## Finding the pressure that gives YNi (Pnma) a chosen volume per atom

We want the volume per atom of YNi (Pnma) to come to 18.702 Å³, within 0.090 Å³, and ask which pressure achieves this. The answer comes from PBEsol calculations in VASP. Only the settings 0, 2.5, 5 and 10 GPa are open to calculation, and no values in between can be tried.

At 0 GPa, the starting point, the result is 19.314 Å³. So far the value is too high. Physics gives a clear hint here: pressure lowers the volume per atom. Following that hint, we move to 2.5 GPa and obtain 18.764 Å³. This meets the tolerance, and no further runs are needed.